Here the question was which of 10 crystals that contain tungsten reaches a mean nearest-neighbour distance of 2.1861 Å, to within 0.0200 Å. The candidates were done one after another with MACE-MPA-0 in MACE.

Before starting, we already had the mean atomic mass for all candidates, given in the following table.

| candidate | structure | mean atomic mass (u) |
|---|---|---|
| NbW4 | I4/mmm | 165.65 |
| WMo4C5 | Amm2 | 62.77 |
| WO3 | P6/mmm | 57.96 |
| Nb2W3 | C2/m | 147.47 |
| WSn2 | P6_422 | 140.42 |
| ZrRu2W | P4/mmm | 119.30 |
| NbWMo2 | P2/m | 117.16 |
| Zn12WMo | R-3m | 76.02 |
| Co6WMo | P-6m2 | 79.17 |
| AlW2C | P6_3/mmc | 101.67 |

Earlier results for crystals that contain tungsten show that those with a higher mean atomic mass mostly have a larger mean nearest-neighbour distance. That gives a sensible way to choose which candidate to try.

The search begins with AlW2C. Its mean nearest-neighbour distance is 2.2822 Å. Too high, so the next choice is a crystal whose mean atomic mass is lower. That is Co6WMo, at 79.17 u, and it comes out at 2.4926 Å. The rule of thumb did not hold for Co6WMo, whose value moved away from the target. The mean atomic mass is only part of the picture, and the search goes on. To bring the value down, a crystal with a lower mean atomic mass is chosen: WO3, at 57.96 u. It gives 1.9327 Å. A linear estimate from the last two runs gives a mean atomic mass of roughly 67.56 u. The nearest crystal still available is WMo4C5 (62.77 u), with a result of 2.1892 Å. With 2.1892 Å, WMo4C5 is close enough to 2.1861 Å. That makes four runs altogether.